Matching a target mean nearest-neighbour distance of BeO (P4_2/mnm) through adjustment of the thickness of a film with (101) faces

Calculations with r2SCAN+D3(BJ) in the unnamed code are used to find the thickness of a film with (101) faces at which the mean nearest-neighbour distance of BeO (P4_2/mnm) matches 1.5694 Å, with a tolerance of 0.0030 Å. Runs were possible at 4.6, 7, 9.3 and 11.6 Å only, and the discussion below is confined to these settings.

Beginning at 7 Å, the first run returns 1.5419 Å. As the value falls short of the target and the direction of change is not yet known, a second run is carried out at 11.6 Å. It gives 1.5684 Å. The result agrees with the target of 1.5694 Å to within the tolerance, so no further runs are required.